We want to know at which biaxial strain in the (001) plane the density of Al4Ni2IrRu (Pmm2) comes to 8.261 g/cm³, allowing 0.010 g/cm³ either way. PBEsol calculations in CP2K 2026.2 will tell us. Keep in mind that runs exist for 0, +0.75, +1.5 and +2.25 % only.

Starting at 0 %, we obtain 8.499 g/cm³. So far the value is too high. Since stretching a crystal usually lowers its density, the next run uses +0.75 %, which gives 8.418 g/cm³. A straight line through the last two runs reaches the target at about +2.20 %. The nearest available setting is +2.25 %, which gives 8.266 g/cm³. This lies within the tolerance of the target, so no further runs are needed.